We ask which of 10 crystals that contain silicon has an effective hole mass of 0.68 mₑ, within 0.04 mₑ, and calculate the effective hole mass one candidate at a time with revPBE in SIESTA. Before these calculations, we relax the crystal structures with PBEsol. From earlier calculations, the band gap of each candidate is known:

```
candidate  structure  band gap (eV)
Si14GeSn        Amm2            0.5
Si2P2O        Cmc2_1            1.4
ZrSi4GeN8         Pm            2.6
Si5GeN8           Pm            4.1
Y2SiGeO7          Cm            4.7
Si2As2O       Cmc2_1            1.1
Si6GeC7          R3m            1.5
Hf3Si3N8          R3            2.8
ZrSiC2        P6_3mc            0.9
HfSi4GeN8      F-43m            3.1
```

Among crystals that contain silicon, a larger band gap mostly goes with a larger effective hole mass, according to earlier results. The search uses this to pick the next candidate.

Our first calculation, on Y2SiGeO7, returns 3.07 mₑ. Too high. The next candidate, Si14GeSn, has a smaller band gap (0.5 eV) and yields 0.21 mₑ. A linear estimate from the last two results suggests a band gap of about 1.2 eV. Among those left, Si2As2O is closest with 1.1 eV. Its result is 0.62 mₑ. A linear estimate from the last two results suggests a band gap of about 1.2 eV. Among those left, Si2P2O is nearest, at 1.4 eV. Its result is 0.71 mₑ. This crystal meets 0.68 mₑ, and the search concludes.